The minimum direct gap of MgGeN2 (R-3m) is to be brought to 3.48 eV, with a tolerance of 0.01 eV, by varying the strain along [11-20] under uniaxial stress. All values are obtained from r2SCAN calculations in VASP. The crystal structures had been relaxed with PBEsol before these calculations were made. It is assumed that runs are possible at -1, -0.5, 0, +0.5 and +1 % and at no other settings.

First, the calculation is carried out at +1 %. The result is 3.40 eV.

The value from the first run, made at a limiting setting, is too low. The search is thus confined to one side, and +0.5 % is tried next, giving 3.42 eV.

If the last two points are joined by a straight line, the target is met at roughly −1.00 %. At −1 %, the nearest setting that can be used, the result is 3.48 eV.

The result agrees with the target within the tolerance, so the search is stopped after three runs.

All runs described above are listed below in the order in which they were carried out.

| strain (%) | minimum direct gap (eV) |
|---|---|
| 1 | 3.40 |
| 0.5 | 3.42 |
| −1 | 3.48 |